This section determines, by SevenNet-l3i5 calculations in SevenNet, the biaxial strain in the (010) plane for which the in-plane stress of CrNiPdPt (P2/m) is −5.08 GPa, within 0.50 GPa. The admissible settings for a run are limited to -1.6, -0.8, +0.8 and +1.6 %.

The first run, at +1.6 %, gives 4.94 GPa. At this stage the result was too high. It is known that more stretching needs more tensile stress. Accordingly, the search moved to −0.8 %, where the calculated value was −2.42 GPa. A linear estimate from the last two runs places the target near −1.67 %. The closest available setting is −1.6 %, which gives −4.77 GPa. This result lies within the tolerance, and the search ended.

In order of execution, the runs were as follows.

| strain (%) | in-plane stress (GPa) |
|---|---|
| 1.6 | 4.94 |
| −0.8 | −2.42 |
| −1.6 | −4.77 |